Objective: identify which of 16 crystals of space group P1 has a formation energy of -0.6137 eV/atom, within 0.1000 eV/atom. The formation energy is calculated with r2SCAN+rVV10 in the unnamed code, one candidate at a time.

For each candidate, mean nearest-neighbour distance is already available from earlier calculations:

```
candidate,mean nearest-neighbour distance (Å)
Ge2SnPbF8,1.983
GaIn5As2P4,2.486
ScAlGa2O6,1.848
Zn2HgS3,2.355
TaVMoO8,1.766
Ge2SeS,2.457
KNaLi6Pb2O8,2.007
W3Te2S4,2.475
ScNb2VB4,2.090
Sc3AlGa4O12,1.870
Al2GaSbAsP,2.428
Zn2HgSe3,2.470
ScAl3Ga4O12,1.828
W3Te4S2,2.545
Y2TaNbO8,2.030
Zn2HgTe3,2.669
```

Guide for crystals of space group P1: a larger mean nearest-neighbour distance mostly means a higher formation energy, according to earlier results.

Candidate 1: GaIn5As2P4. Result: -0.3666 eV/atom.

The last value is too high. Moving to a smaller mean nearest-neighbour distance, the next candidate is Al2GaSbAsP, with 2.428 Å. It gives -0.4479 eV/atom.

From a straight line through the two latest results, the target corresponds to a mean nearest-neighbour distance of about 2.310 Å. The next candidate is Zn2HgS3, at 2.355 Å, with a result of -0.6289 eV/atom.

The target of -0.6137 eV/atom is met by this crystal, and the search stops here.